The Sommerfeld coefficient as a selection criterion for crystals that contain vanadium

The task is to find, among 10 crystals that contain vanadium, one with a Sommerfeld coefficient of 4.00 mJ/(K²·mol of atoms) ± 0.20 mJ/(K²·mol of atoms). Candidates are calculated one after another with PBEsol+DMFT in w2dynamics. The geometries come from a prior relaxation with rVV10, a method other than the one used for the properties. DMFT describes the paramagnet at 600 K. The table below summarises the quasiparticle mass enhancement for each candidate, taken from earlier calculations.

| candidate | structure | mass enhancement |
|---|---|---|
| VSnS4 | P-3m1 | 1.88 |
| ZrVS4 | P-3m1 | 1.83 |
| TiVS4 | P-3m1 | 1.56 |
| HfVSe2S2 | P3m1 | 1.95 |
| HfVSe4 | P-3m1 | 2.02 |
| VPt2S6 | C2/m | 1.99 |
| HfVS4 | P-3m1 | 1.80 |
| VTe2 | CdI2 type | 2.22 |
| VS2 | P6_3mc | 1.43 |
| HfVSe2S2 | P-3m1 | 2.05 |

Earlier results for crystals that contain vanadium show that those with a larger quasiparticle mass enhancement mostly have a larger Sommerfeld coefficient. This guides the choice of the next candidate. Candidate 1 is VS2, giving 3.08 mJ/(K²·mol of atoms). The result lies below the target, which points to a larger quasiparticle mass enhancement. The next candidate is HfVS4, with 1.80, and it gives 5.62 mJ/(K²·mol of atoms). The straight line through the two latest results reaches the target at a quasiparticle mass enhancement near 1.56, so TiVS4, at 1.56 the nearest remaining choice, is calculated next. It gives 3.14 mJ/(K²·mol of atoms). The search is concluded at this step. Given the rule that guided it and the values obtained, the quasiparticle mass enhancement sought lies between 1.56 and 1.80. Among the candidates that have not been tried, there is none in this range. For comparison, the closest result was that of TiVS4, at 3.14 mJ/(K²·mol of atoms), after three runs in total.